Here the task is to pick, out of 11 crystals of two elements, one whose maximum zone-centre phonon frequency without LO shift is 242 cm⁻¹, within 10 cm⁻¹. Each candidate is run separately with RPBE in VASP. The table below lists the volume per atom of each candidate, as known from earlier calculations.

| candidate | volume per atom (Å³) |
|---|---|
| ZrOs (CsCl type) | 17.94 |
| TaSi (rock salt) | 17.35 |
| HfSi (Cmmm) | 18.05 |
| AlIr (CsCl type) | 13.92 |
| InP (zinc blende) | 27.22 |
| PbF2 (fluorite) | 18.33 |
| Hf2Cd (I4/mmm) | 22.63 |
| TaB (rock salt) | 12.34 |
| AlP (zinc blende) | 21.23 |
| ScSb (rock salt) | 26.32 |
| PdTe2 (CdI2 type) | 26.25 |

Going by earlier results for crystals of two elements, those with a larger volume per atom mostly have a lower maximum zone-centre phonon frequency without LO shift. This guides which one to try.

I began with ScSb and got a maximum zone-centre phonon frequency without LO shift of 198 cm⁻¹. The value falls short, so the choice falls on PdTe2, which has a smaller volume per atom of 26.25 Å³. It gives 169 cm⁻¹. Here PdTe2 breaks the rule of thumb, moving away from the target, so more than volume per atom matters. To bring the value up, Hf2Cd is next, as its volume per atom is smaller (22.63 Å³). The result is 144 cm⁻¹. Against expectation, Hf2Cd lands further from the target, which shows that volume per atom isn't the only factor. To bring the value up, PbF2 is next, as its volume per atom is smaller (18.33 Å³). The result is 235 cm⁻¹. Close enough: this is the crystal that was wanted.